I was looking for one among 13 films that contain lithium with an ionisation energy of 6.477 eV, to within 0.200 eV. Each candidate was calculated in turn in GPAW using HSE06@PBE. I used structures that had been relaxed beforehand with PBE.

The band gap of each candidate was already known from earlier calculations:

```
candidate	crystal structure	film	band gap (eV)
Li6TeO6(10-11)	R-3	5.0 Å	4.30
LiInTe2(110)	I-42d	9.2 Å	2.38
Li2HfF6(11-20)	P-31m	10.1 Å	7.04
Li2NbBiO6(11-20)	R-3	5.3 Å	2.56
LiCl(110)	rock salt	14.6 Å	6.43
Na2LiGaAs2(110)	Cmce	9.2 Å	1.30
NaLiCl2(110)	–	8 Å, Li at the surface	5.83
CaLiAs(10-10)	P-62m	18.6 Å	1.46
Li3PSe2S2(100)	P-42_1m	15.4 Å	2.84
LiAgF2(110)	I-42d	3.7 Å	4.54
Ca4LiGaAs4(010)	Cm	6.4 Å	0.95
LiBiO3(11-20)	R-3c	10.9 Å	1.09
Li3PS4(100)	I-42m	8.4 Å	3.03
```

In earlier results for films that contain lithium, the ionisation energy was mostly higher when the band gap was larger, which I used to pick the next candidate. The first candidate was LiCl(110), and its ionisation energy came out as 7.793 eV. Too high, so I moved to a smaller band gap and tried LiAgF2(110), whose band gap is 4.54 eV. The result was 7.724 eV. The result was above the target, so the next candidate needed a smaller band gap. I chose Li3PS4(100) (3.03 eV), which gave 6.474 eV. That matched the target of 6.477 eV within the tolerance, which made this crystal the answer.